# Which of the crystals of space group C2/m meets a target volume per atom

The task is to find which of 16 crystals of space group C2/m has a volume per atom of 14.7 Å³, to within 0.6 Å³. Calculations with r2SCAN+D3(BJ) in VASP 6.6.1 give the volume per atom of one candidate at a time.

The table below lists the mean atomic mass of each candidate, which is already known.

| candidate | mean atomic mass (u) |
|---|---|
| MoSeS | 68.99 |
| RuSe4 | 83.39 |
| Hf2SnS6 | 74.23 |
| ZrHf4Se10 | 106.33 |
| TaNbS4 | 67.02 |
| Hf2TiS6 | 66.36 |
| HfMo2O8 | 45.31 |
| In2Te3 | 122.49 |
| Ga2SeS | 62.62 |
| ReWS4 | 83.05 |
| CuBr2 | 74.45 |
| Sb2AsTeSe | 105.00 |
| ZrHfSe4 | 97.60 |
| TiPt3Se8 | 105.41 |
| Bi2TeSeS | 131.32 |
| In2Ge2O7 | 44.26 |

For crystals of space group C2/m, earlier results link a higher mean atomic mass to a larger volume per atom in most cases, and the search relies on this link.

The search starts with Sb2AsTeSe, whose volume per atom comes out at 28.5 Å³. The value lies above the target, and In2Ge2O7, with a lower mean atomic mass of 44.26 u, comes next. The calculation yields 13.1 Å³. The last two results, joined by a straight line, reach the target at a mean atomic mass of about 50.57 u. Next comes HfMo2O8, the closest left at 45.31 u, which gives 14.4 Å³. This crystal is the one the search looks for, so the search ends.